Finding a wanted band gap among crystals that contain lanthanum

Which of 10 crystals that contain lanthanum has a band gap of 3.096 eV, within 0.100 eV? We calculate the band gap one candidate at a time with DD-RSH-CAM in VASP. All calculations start from structures relaxed earlier with r2SCAN. Below, each candidate is listed with its mean atomic mass, which we already know.

\begin{tabular}{lrr}
\hline
candidate & structure & mean atomic mass (u) \\
\hline
La2HSeSF & P3m1 & 68.14 \\
LaScSe3 & Pnma & 84.16 \\
La2HS2F & P-6m2 & 60.32 \\
LaYAl2O6 & P4/mmm & 37.78 \\
La2HSe2F & P-6m2 & 75.96 \\
La2O3 & P-3m1 & 65.16 \\
LaAl2BiO6 & P4/mmm & 49.78 \\
LaLuSe3 & Pnma & 110.16 \\
LaInSe3 & Pnma & 98.13 \\
LaYSe3 & Pnma & 92.95 \\
\hline
\end{tabular}

Earlier results for crystals that contain lanthanum show that those with a higher mean atomic mass mostly have a smaller band gap. We use this to guide the choice. Our first calculation is for LaAl2BiO6, and it gives a band gap of 4.937 eV. Since the result is above the target, we pick a crystal with a higher mean atomic mass, namely La2HSe2F (75.96 u). It gives 2.962 eV. Linear estimate from the last two results: a mean atomic mass of about 74.18 u. The nearest remaining candidate is La2HSeSF, with 68.14 u, and it gives 3.108 eV. That meets the target of 3.096 eV, and this crystal is the one we were after.